Question: at which pressure does the density of Hf3SnO8 (P-43m) reach 10.570 g/cm³, within 0.020 g/cm³? Calculations with LDA in VASP 6.6.1 answer it. Runs are available only at 0, 2.5, 5 and 10 GPa.

The first run is at 0 GPa. It gives 10.183 g/cm³. The value so far is too low. Since pressure raises the density, the next setting is 2.5 GPa. It gives 10.281 g/cm³. A straight line through the two latest runs meets the target at about 9.9 GPa. At 10 GPa, the nearest setting, the run gives 10.558 g/cm³. That is close enough to 10.570 g/cm³. Search done after three runs.